**Finding a match for a given ionisation energy in films that contain aluminium**

This memo tracks a search over 12 films that contain aluminium. Target ionisation energy: 5.417 eV, within 0.070 eV. Runs use r2SCAN in VASP, one crystal at a time.

Band gap for each candidate, known from earlier calculations:

```
candidate        crystal structure    film  band gap (eV)
AlInSbP(11-20)                P3m1   8.5 Å           1.62
AlGa2Sb2As(100)               Imm2   6.4 Å           0.18
Al5GaN6(10-10)                P31m  14.1 Å           3.49
NaAlGe(100)                 P4/nmm   8.3 Å           0.20
AlInO3(11-20)                  R3m  11.4 Å           2.18
Al3AsPN(11-20)                P3m1   5.5 Å           0.98
Al2GaSb3(11-20)               P3m1   8.7 Å           0.97
AlCdAsSe(11-20)                R3m   8.2 Å           2.08
AlInP2(100)                  P-4m2  10.0 Å           1.24
AlB3P2N2(010)                   Cm   7.6 Å           1.05
NbAlO4(001)                   C2/m  12.3 Å           3.71
Al2SbP(11-20)                 P3m1   6.1 Å           0.83
```

For films that contain aluminium, earlier results show a trend: those with a larger band gap mostly have a higher ionisation energy. The search uses this.

Al5GaN6(10-10) is calculated first and gives 6.017 eV. Too high. We choose AlInO3(11-20), with a smaller band gap of 2.18 eV. It gives 6.636 eV. AlInO3(11-20) went the wrong way. So the band gap is not all that counts. We go on. To lower the result, Al2SbP(11-20), with a smaller band gap of 0.83 eV, is calculated next: 5.335 eV. The last two results, on a straight line, point to a band gap of about 0.92 eV. Al2GaSb3(11-20) (0.97 eV) is nearest and gives 4.990 eV. The result for Al2GaSb3(11-20) moved away from the target, against the rule of thumb. The band gap does not decide alone. The search continues. As the result is too low, AlInSbP(11-20) is calculated next, its band gap of 1.62 eV being larger. It yields 5.369 eV. This crystal fits the target 5.417 eV. The search ends here, after five runs.